Using GPAW 26.7.0 with HSE06@PBE, the minimum direct gap is calculated for one of 13 crystals of four elements after another, until one comes within 0.10 eV of 3.50 eV. Each crystal structure had first been relaxed with PBEsol, and these calculations build on that. The mean atomic mass of each candidate is already known and listed below.

| candidate | mean atomic mass (u) |
|---|---|
| NbAlPb2O6 (P4/mmm) | 63.0 |
| NbSn2BiO6 (Pmm2) | 63.5 |
| RbSO2F (P2_1/m) | 33.7 |
| MgGa2Se2S2 (C2) | 55.1 |
| Cd3TeSeS (Cm) | 96.0 |
| Ba2BiSbO6 (C2/m) | 70.1 |
| Zn4TeSeS2 (P-4m2) | 66.5 |
| Ba2TaAlO6 (P4/mmm) | 57.9 |
| Y2AlBN4 (Pm) | 34.0 |
| Zn2AlInO5 (P6_3/mmc) | 39.2 |
| K2SeI3Br3 (R3m) | 86.4 |
| YGaIn2N4 (I-4) | 55.5 |
| Cd7HgTe2Se6 (Amm2) | 107.3 |

Earlier results for crystals of four elements show that those with a higher mean atomic mass mostly have a smaller minimum direct gap, which helps guide the choice. Starting with Ba2TaAlO6, the calculation gives 3.16 eV. The value falls short, so the search turns to MgGa2Se2S2, whose mean atomic mass is lower at 55.1 u. Its result is 3.24 eV. To bring the value up, a crystal with a lower mean atomic mass is needed. Zn2AlInO5, with a mean atomic mass of 39.2 u, gives 3.50 eV. That is close enough to 3.50 eV, which makes this the crystal the search was after.